For VW (Cmmm), the share of V replaced by Ti is varied until the lattice parameter c equals 4.2969 Å within 0.0020 Å. Each run is a PBE calculation in VASP 6.6.1. The set of permitted settings is 0, 6.25, 12.5 and 25 %. Runs outside this set are not possible.

Run 1 at 25 %: 4.3433 Å.

First run at an extreme setting: value too high. Remaining settings are all on one side. Next run: 6.25 %, result 4.3092 Å.

The last step went in the right direction but not far enough. The next run is at 0 %, further on. It gives 4.2980 Å.

This satisfies the tolerance, so no further runs are needed. Total: three runs.